The aim was to find the strain along [001] under uniaxial stress at which the median optical transition energy of Mg2PN3 (Cmc2_1) reached 9.987 eV, within 0.006 eV. Calculations with r2SCAN in VASP were used to answer this. Calculations could be carried out only at -0.75, 0, +0.75 and +1.5 %.

The first run, at +0.75 %, gave 9.912 eV. Being too low, the first result alone did not indicate which way to move. A second run at -0.75 % gave 9.985 eV. This met the tolerance, and no further runs were needed. In total, two runs were made.